Using PBE+D3(BJ) in VASP, we look for the biaxial strain in the (0001) plane at which W2Mo2SeS7 (P3m1) reaches a band gap of 0.44 eV, allowing 0.02 eV either way. Only a fixed set of settings is available for runs, namely -2, -1, 0, +1 and +2 %.

At 0 %, the first calculation gives 0.64 eV. The value is too high, but one run does not show the direction. We try +1 % next and get 0.44 eV. This is close enough to 0.44 eV: +1 % gives 0.44 eV. That makes two runs altogether.